**Selecting a crystal from crystals that contain silver by its elastic constant C12**

Which of 12 crystals that contain silver has an elastic constant C12 of 120.7 GPa, within 3.0 GPa? We calculate the elastic constant C12 one candidate at a time with PET-OMat-S in UPET 0.3.1.

The formation energy of each candidate is known from earlier calculations and is listed in the following table.

```
candidate,formation energy (eV/atom)
NiAgIr2 (P4/mmm),0.41
AgPd2Sn2 (P3m1),-0.37
Al3CoAg (P3m1),-0.28
CrAgSeS (R3m),-0.35
TiCu2AgW (I4mm),0.22
K3NaAg8 (P3m1),-0.03
MgZn2Ag (Heusler),-0.07
Ta2AgSb3 (P-4m2),0.07
CoAg (NiAs type),0.44
CoAg (P4/nmm),0.22
AlFeNiAg (F-43m),-0.01
Ag4Pt3Ir (P-6m2),0.08
```

Since earlier results for crystals that contain silver show a higher formation energy mostly accompanying a higher elastic constant C12, the search among them relied on this tendency.

1. The first calculation, for K3NaAg8, yields 25.0 GPa.
2. The value falls short of the target, so the next candidate has a higher formation energy. This is CoAg (NiAs type), with 0.44 eV/atom, and it gives 122.3 GPa.

Since this result lies within the tolerance, the crystal is the one sought, and no further candidates were needed.